Which of 12 crystals of three elements has a band gap of 3.1 eV, within 0.2 eV? We calculate the band gap one candidate at a time with LAK in VASP. The geometries used here come from an earlier relaxation with PBEsol. We already have the mean atomic mass for all candidates, as listed below.

```
candidate  structure  mean atomic mass (u)
TiGeO4         P-6m2                  30.7
InNO3            R3m                  35.4
KYO2            R-3m                  40.0
HfNbO4         I-4m2                  55.9
Pd4SiGe       Pmn2_1                  87.7
ZrHf3O8        P-4m2                  62.9
Al2PN            R3m                  24.7
InH3O3        P6_3/m                  23.7
VInC2            R3m                  47.4
CdSnO2        P4/mmm                  65.8
MnAl2Ni3      I4/mmm                  47.5
YPd4B         P6/mmm                  87.6
```

In earlier results for crystals of three elements, mean atomic mass and band gap mostly move in opposite directions: a higher mean atomic mass tends to mean a smaller band gap.

First up is Pd4SiGe. Its band gap is 0.0 eV. Since the result is below the target, we pick a crystal with a lower mean atomic mass, namely HfNbO4 (55.9 u). It gives 0.0 eV. We need to go up, so we try a lower mean atomic mass: InH3O3 at 23.7 u, which gives 3.2 eV. That matches the target of 3.1 eV, so this is the crystal we were looking for, found after three runs.